# Matching a target band gap across crystals that contain germanium

Which of 15 crystals that contain germanium has a band gap of 0.472 eV, within 0.100 eV? We calculate the band gap one candidate at a time with LDA in PySCF. We take the structures from an earlier relaxation with PBE. The following table gives the mean atomic mass, known in advance, for each candidate.

| candidate | structure | mean atomic mass (u) |
|---|---|---|
| Ta2SiGe | Pmmm | 115.7 |
| MoSiGe | I4mm | 65.6 |
| SiGe | P3m1 | 50.4 |
| Hg4GeSnSe8 | C2 | 116.1 |
| SiGeSn2 | P3m1 | 84.5 |
| Ru2SiGe | P2_1 | 75.7 |
| CsGeCl3 | R3m | 62.4 |
| GeO2 | Fd-3m | 34.9 |
| Ge2SnTe3 | Cm | 107.8 |
| WMoSi2Ge2 | P4mm | 80.2 |
| Ge5Sn | P3m1 | 80.3 |
| Li4GeO4 | Cmcm | 18.3 |
| Ge3N4 | P6_3/m | 39.1 |
| Ge3Sn | P-4m2 | 84.1 |
| SiGeN2O | P2_1 | 28.9 |

Among crystals that contain germanium, a higher mean atomic mass mostly goes with a smaller band gap, according to earlier results. This guides which candidate we try.

Our first calculation, for MoSiGe, yields 0.000 eV. The value falls short, and SiGe (mean atomic mass 50.4 u, which is lower) comes next, giving 0.471 eV. That makes this crystal the one we want, and we stop here.